## Finding a crystal with a set electron affinity among films that contain cadmium

This search covers 12 films that contain cadmium and looks for an electron affinity of 4.44 eV within 0.04 eV, using PBE as implemented in the unnamed plane-wave code for one candidate after another. The following table collects the mean nearest-neighbour distance of the candidates from earlier calculations.

```
candidate        crystal structure    film  mean nearest-neighbour distance (Å)
ZnCdSb4(110)                  F222   6.9 Å                               2.7520
CdHgTeSe(11-20)               P3m1   4.5 Å                               2.6529
BeCdSn2P4(100)                 I-4  14.2 Å                               2.3278
V2Cd2O7(110)                  C2/m   5.5 Å                               1.8077
CdSnTeSe(11-20)                R3m   4.3 Å                               2.6903
Cd5Te4Se(11-20)                R3m   6.9 Å                               2.7622
CdSnTe3(11-20)                 R3m   4.4 Å                               2.8611
CdF2(111)                 fluorite   9.5 Å                               2.3738
CdS(11-20)                wurtzite  12.6 Å                               2.5177
Mg2ZnCdO4(010)                Amm2  12.0 Å                               1.9825
CdPbTe2(11-20)                R-3m   9.0 Å                               2.8825
CdHgS2(11-20)                 P3m1   6.3 Å                               2.4897
```

Earlier results tell us that for films that contain cadmium, the electron affinity is mostly smaller when the mean nearest-neighbour distance is larger. That guides the choice here.

1. First up is Cd5Te4Se(11-20), with a result of 3.92 eV.
2. Too low. The next candidate is CdF2(111), with a smaller mean nearest-neighbour distance of 2.3738 Å, and it gives 5.16 eV.
3. A straight line through the last two results puts the target at a mean nearest-neighbour distance of about 2.5993 Å. Of the candidates left, CdHgTeSe(11-20) comes nearest (2.6529 Å), and it gives 3.69 eV.
4. From the two latest results, a straight line gives a mean nearest-neighbour distance of roughly 2.5105 Å. Among those left, CdS(11-20) is nearest with 2.5177 Å, and its result is 4.45 eV.

This is within the tolerance, so the search ends with this crystal after four runs.